This section determines the pressure at which the mean nearest-neighbour distance of MoN2 (P6_3/mmc) reaches 1.597 Å, within 0.001 Å, using PET-OMat-S+D3(BJ) calculations in UPET. Runs can be carried out at 0, 5, 10, 15 and 20 GPa, and at no other setting.

The search begins at 0 GPa, where the result is 1.615 Å. It is known that pressure usually brings the atoms closer together. As the result so far is too high, the search moves to 10 GPa, where the value is 1.602 Å. The last two runs, joined by a straight line, point to roughly 13.8 GPa. At 15 GPa, the closest setting that can be used, the result is 1.596 Å. The result therefore matches the target of 1.597 Å within the tolerance, and no further runs are needed.